# Which of the crystals that contain oxygen reaches the wanted mean nearest-neighbour distance

The aim here is to find which of 8 crystals that contain oxygen has a mean nearest-neighbour distance of 1.86 Å within 0.03 Å, calculating the mean nearest-neighbour distance with PBEsol in VASP for one candidate at a time.

Each candidate's mean atomic mass, available before the search, appears in the table below.

\begin{tabular}{lrr}
\hline
candidate & structure & mean atomic mass (u) \\
\hline
Fe2SnPbO6 & Fm-3m & 53.4 \\
Cd5Se4O & I4/mmm & 89.4 \\
GaTlBi2O6 & P-6m2 & 78.8 \\
V2O5 & Pbam & 26.0 \\
SrZrTeO2 & P4/mmm & 67.7 \\
SiO2 & Fd-3m & 20.0 \\
BaMnO3 & R-3m & 48.1 \\
Hf2WGeO8 & P2 & 61.8 \\
\hline
\end{tabular}

Among crystals that contain oxygen, a higher mean atomic mass has mostly gone along with a larger mean nearest-neighbour distance in earlier results, which served as a guide in this search.

Starting with SiO2, the calculation yields 1.61 Å. Being too low, the result leads to BaMnO3, a candidate with a higher mean atomic mass of 48.1 u. Its calculation gives 2.09 Å. Since the result lies above the target, the next candidate has a lower mean atomic mass. It is V2O5, at 26.0 u, and it gives 1.70 Å. Taken together, the results so far and the rule guiding the search place the sought crystal at a mean atomic mass between 26.0 u and 48.1 u. None of the untried candidates falls in that interval, so the search ends here without a match. The nearest result was that of V2O5, at 1.70 Å.